Runs with PBE in VASP determine the thickness of a film with (001) faces at which AlNi (P2_13) has a density of states near the Fermi level of 0.57 states/eV per atom, within 0.01 states/eV per atom. Only the settings 4.6, 6.9, 9.3 and 11.6 Å are available for this search.

The first run, at 11.6 Å, gives 0.34 states/eV per atom. The first result, from a setting at the end of the range, lies below the target. The remaining settings all lie on one side, and the search picks 6.9 Å from them. This run returns 0.50 states/eV per atom. The value moved toward the target without reaching it. A run further on, at 4.6 Å, gives 0.57 states/eV per atom. This meets the target of 0.57 states/eV per atom within the tolerance, so no further run follows.